## Matching a target volume per atom of VSiC2 (P6_3mc) through adjustment of the strain along [1-100] under uniaxial stress

The question considered here is which strain along [1-100] under uniaxial stress brings the volume per atom of VSiC2 (P6_3mc) to 10.833 Å³, to within 0.007 Å³. It is answered by calculations in VASP 6.6.1 with r2SCAN. Runs were possible at -2.25, -1.5, -0.75 and 0 % only, and the discussion below is confined to these settings.

Beginning at 0 %, the first run returns 10.922 Å³. At −0.75 %, the calculation gives 10.877 Å³. This setting was selected because the preceding value was too high and because stretching a crystal usually gives it more volume. The straight line defined by the last two results crosses the target at roughly −1.48 %. The run at −1.5 %, the nearest setting, gives 10.832 Å³. This is sufficiently close to the target value of 10.833 Å³, and the search ends here.